## Pressure as a means to set the volume per atom of Cu (fcc)

At which pressure does the volume per atom of Cu (fcc) reach 11.01 Å³, within 0.09 Å³? We answer this with MEAM calculations in LAMMPS 22 Jul 2025. The accessible settings are restricted to 0, 4, 8 and 16 GPa.

We begin at 0 GPa and obtain 11.79 Å³. The result so far is too high. Given that pressure lowers the volume per atom, 8 GPa is run next and yields 11.22 Å³. Moving further in the same direction, to 16 GPa, yields 10.78 Å³. Settings 8 GPa and 16 GPa are neighbours whose results enclose the target of 11.01 Å³. Neither is within tolerance, so no setting qualifies. The closest result, 11.22 Å³, comes from 8 GPa. A linear estimate places the target at about 11.8 GPa.

The complete sequence of runs is given in the following table.

```
pressure (GPa)  volume per atom (Å³)
0                              11.79
8                              11.22
16                             10.78
```